A computational search of crystals of four elements for a specified elastic constant C33

Among 12 crystals of four elements, the aim is an elastic constant C33 of 130 GPa (tolerance 10 GPa). Candidates are calculated one by one using PET-OMAD-S+D3(BJ) in UPET.

For each candidate, the formation energy is known from earlier calculations and is listed below.

```
candidate          formation energy (eV/atom)
AlGaIn4As6 (P3m1)                      −0.163
GaInB2N4 (P-42m)                       −0.406
Y2GaInN4 (P-42m)                       −0.911
YInB2N4 (R3m)                           0.158
AlGaInN3 (P3m1)                        −0.681
ZnCd2HgS4 (P3m1)                       −0.584
Mg2SiSnN4 (I-4)                        −0.935
Zn6TeSe3S2 (P3m1)                      −0.612
AlBAsN (P-6m2)                         −0.144
Cd5Te2Se2S (R3m)                       −0.407
Mg2ZnCdTe4 (P3m1)                      −0.508
ScAl2GaN4 (P-42m)                      −1.320
```

Prior data on crystals of four elements link a higher formation energy with a lower elastic constant C33 in most cases. This relation directs the search.

1. Starting with Mg2ZnCdTe4, we obtain an elastic constant C33 of 74 GPa.
2. The value is too low. Next comes AlGaInN3, with a lower formation energy of −0.681 eV/atom, giving 353 GPa.
3. From a straight line through the latest two points, the target corresponds to a formation energy of about −0.543 eV/atom. We calculate ZnCd2HgS4 (−0.584 eV/atom), the closest match, and obtain 113 GPa.
4. A straight line through the last two results puts the target at a formation energy of about −0.591 eV/atom. Of the remaining candidates, Zn6TeSe3S2 comes nearest (−0.612 eV/atom) and gives 126 GPa.

This crystal meets the target of 130 GPa within the tolerance, so the search stops here.